**On the pressure required for a given lattice parameter a of LiF (rock salt)**

The aim is to find the pressure at which the lattice parameter a of LiF (rock salt) equals 3.786 Å, within a tolerance of 0.010 Å. The calculations use LDA in ABINIT 10.8.3. The set of settings at which calculations were possible is limited to 0, 5, 10 and 20 GPa.

The first calculation, at 5 GPa, gives 3.839 Å.

The search has so far produced a value that is too high. As pressure usually shortens the lattice parameters, the next run is made at 20 GPa, which returns 3.699 Å.

A linear estimate from the last two runs places the target near 10.7 GPa. The closest setting that can be used is 10 GPa, and there the value is 3.785 Å.

This lies within the tolerance around the target of 3.786 Å, and the search ends after three runs.